Searching among crystals that contain calcium for a chosen formation energy

Calculations with SevenNet-l3i5, run in SevenNet, are used here to find which of 13 crystals that contain calcium has a formation energy of -0.84 eV/atom, within a tolerance of 0.09 eV/atom, testing one candidate at a time. Previous calculations have established the mean nearest-neighbour distance of every candidate. These values are collected in the following table.

```
candidate	structure	mean nearest-neighbour distance (Å)
CaLaScO4	I4mm	2.034
Ca4CI4	I4/mmm	2.942
CaZnSi2O6	C2/c	1.747
Ca5S4O	I4/mmm	2.651
CaGe2O5	C2/c	1.860
Ca4Sb2O	I4/mmm	2.692
CaRuSeO2	P4/mmm	2.256
Ca2ZrVS6	P-3m1	2.491
CaY6Ag	P-6m2	3.515
BaCa2F6	P-3m1	2.390
Ca4ZrO6	R-3c	2.203
BaCaTi2O6	Pmm2	2.031
BaCa3Nb2Al2O12	I4mm	2.080
```

Among crystals that contain calcium, a larger mean nearest-neighbour distance has mostly gone together with a higher formation energy in earlier results, and the search makes use of this.

The calculation for BaCa3Nb2Al2O12, the first candidate, gives -2.85 eV/atom.

The result is below the target. Turning to a crystal with a larger mean nearest-neighbour distance, we pick Ca4CI4 (2.942 Å) and get -1.02 eV/atom.

Since the value falls short, the search moves to CaY6Ag, whose mean nearest-neighbour distance of 3.515 Å is larger. It gives 0.11 eV/atom.

That is where the search ends without a match. Judging by the results so far and the rule that guided the search, the crystal we are after should have a mean nearest-neighbour distance between 2.942 Å and 3.515 Å, yet none of the candidates not yet tried falls in that range. The closest result, -1.02 eV/atom, came from Ca4CI4.